To identify which of 12 crystals of four elements reaches a minimum direct gap of 3.58 eV, within 0.10 eV, the candidates are calculated in turn with vdW-DF-cx in VASP. Structures relaxed previously with rVV10 were used for these calculations. Values of the mean atomic mass are known for all candidates and are summarised below.

```
candidate   structure  mean atomic mass (u)
GeSnTeSe          R3m                 99.48
PdPtSe4O10        P-1                 48.59
SnPbTeSe          R3m                133.12
MgHfGe2O5        P3m1                 47.56
ZrSnSeS3         P3m1                 64.18
H4CSN2       P2_12_12                  9.51
TeH4CN2      P2_12_12                 21.46
HfSnSeS3         P3m1                 78.73
GaGe2BiSe5       P3m1                 90.98
H4CN2O       P2_12_12                  7.51
MgSiGe2O5        P3m1                 30.85
H4SeCN2      P2_12_12                 15.38
```

Earlier results for crystals of four elements show that a higher mean atomic mass mostly goes with a smaller minimum direct gap. This is used to guide the choice.

The search starts with HfSnSeS3, giving 1.28 eV.

The result falls short of the target, and a candidate with a lower mean atomic mass is therefore chosen, namely TeH4CN2 (21.46 u). It yields 1.95 eV.

Too low a value is obtained, so the search moves to a lower mean atomic mass. For H4CN2O, with 7.51 u, the result is 5.45 eV.

The last two results, joined by a straight line, suggest a mean atomic mass of about 14.96 u. Among those left, H4SeCN2 (15.38 u) is closest, and it gives 3.01 eV.

Linear estimation from the last two results gives a mean atomic mass of about 13.54 u. The nearest remaining candidate, H4CSN2 (9.51 u), is calculated and gives 3.54 eV.

The target value of 3.58 eV is reached with this crystal, after five runs in total.